# Selection among crystals that contain tin by minimum direct gap

Among 11 crystals that contain tin, one with a minimum direct gap of 3.0 eV, within 0.1 eV, is sought. Calculations use revPBE in FLEUR MaX-R8.1, one candidate per run. Structural relaxation was done separately, with PBE, prior to these calculations. Each candidate's mean atomic mass is available in advance, as listed:

| candidate | structure | mean atomic mass (u) |
|---|---|---|
| Hg2SnF6 | P-31m | 70.4 |
| CaSnO3 | cubic perovskite | 41.4 |
| MgCdSn2O6 | R3 | 47.0 |
| Sr2ZrSnO6 | P4/mmm | 48.1 |
| Ba2ZrSnO6 | P4/mmm | 58.1 |
| Ca2ZrSnO6 | P4/mmm | 38.6 |
| BaSn2PbO6 | P4/mmm | 67.8 |
| BaSnO3 | cubic perovskite | 60.8 |
| ZnSnSeS | P3m1 | 73.8 |
| Sr3SnSe | P3m1 | 92.1 |
| ZrSnPb2O6 | P4/mmm | 72.0 |

Earlier results for crystals that contain tin show that a higher mean atomic mass mostly goes with a smaller minimum direct gap. This guides the choice among crystals that contain tin.

Hg2SnF6 is calculated first. Its minimum direct gap is 1.1 eV. Since the value falls short of the target, Ca2ZrSnO6 is chosen next for its lower mean atomic mass of 38.6 u. Result: 3.0 eV. This crystal is the one sought. The search is complete.